Which of 13 crystals that contain calcium has a maximum zone-centre phonon frequency without LO shift of 319.80 cm⁻¹, within 20.00 cm⁻¹? Candidates are calculated one after another with PBEsol, run in Quantum ESPRESSO.

Values of volume per atom from earlier calculations are given for each candidate in the table below.

```
candidate                  volume per atom (Å³)
Ca3PF3 (Pm-3m)                           20.419
CaSe (P6_3/mmc)                          30.960
Ca2MgPN (P4/mmm)                         18.275
CaGeN2 (I-42d)                           13.012
CaMg2AsP (P3m1)                          22.004
NaCaP (P-62m)                            22.184
CaTlBi (half-Heusler)                    33.741
Ca3CdO4 (Cmmm)                           13.357
CaZrO3 (P4mm)                            14.019
CsCaF3 (cubic perovskite)                18.110
CaLiN (Pnma)                             13.918
CaF2 (rutile)                            15.674
CsCaBr3 (P6_3/mmc)                       36.243
```

Previous results for crystals that contain calcium indicate that a larger volume per atom mostly comes with a lower maximum zone-centre phonon frequency without LO shift. Candidates were chosen with this in mind.

1. The search starts with CsCaF3, for which a maximum zone-centre phonon frequency without LO shift of 362.36 cm⁻¹ is obtained.
2. Since the last value exceeds the target, a candidate with a larger volume per atom is chosen. Ca3PF3 (20.419 Å³) gives 406.29 cm⁻¹.
3. The result for Ca3PF3 moved away from the target, against the rule of thumb. So the volume per atom is not all that counts. The search continues. To bring the result down, NaCaP is calculated next, with a larger volume per atom of 22.184 Å³. It gives 292.43 cm⁻¹.
4. A straight line through the last two results puts the target at a volume per atom of about 21.760 Å³. Of those left, CaMg2AsP comes nearest (22.004 Å³) and gives 308.59 cm⁻¹.

The crystal sought has been found.